This search goes through 10 crystals of space group P3m1, calculating one maximum zone-centre phonon frequency without LO shift at a time with PBE in the unnamed code, until one comes within 30.0 cm⁻¹ of 681.0 cm⁻¹.

The table below collects the volume per atom of the candidates, taken from earlier calculations.

| candidate | volume per atom (Å³) |
|---|---|
| Mg3Te2Se | 31.83 |
| GaBP2 | 16.04 |
| Ga5InN6 | 12.44 |
| SiGe4Sn | 25.22 |
| Cd4Pb2TeS5 | 30.36 |
| Si3PbC4 | 12.33 |
| CsInWMoO8 | 21.57 |
| Be3Cd3Se5S | 22.59 |
| Mg2Zn4Se5S | 24.07 |
| Al2BN3 | 9.14 |

The choice of candidate is guided by earlier results for crystals of space group P3m1, in which a larger volume per atom mostly came with a lower maximum zone-centre phonon frequency without LO shift. For SiGe4Sn, the first candidate, the calculated maximum zone-centre phonon frequency without LO shift is 365.4 cm⁻¹. The value lies below the target. We therefore choose a crystal with a smaller volume per atom, namely GaBP2 (16.04 Å³), which gives 695.6 cm⁻¹. That is close enough to 681.0 cm⁻¹, and the search among the crystals is complete.